At what pressure does the mean nearest-neighbour distance of TiCo4Ge (P-6m2) reach 2.320 Å, within 0.003 Å? To be settled by PBE calculations in the unnamed code. Possible settings for the runs: 0, 5, 10 and 20 GPa only.

At 0 GPa the result is 2.387 Å. 10 GPa next, because the value is too high and pressure usually brings the atoms closer together. Result: 2.351 Å. Drawing a straight line through the last two points puts the target near 18.6 GPa. The closest setting on offer is 20 GPa. Result: 2.321 Å. That meets the target of 2.320 Å within tolerance. No further runs needed.

The table below gives every run, in the order carried out.

```
pressure (GPa)	mean nearest-neighbour distance (Å)
0	2.387
10	2.351
20	2.321
```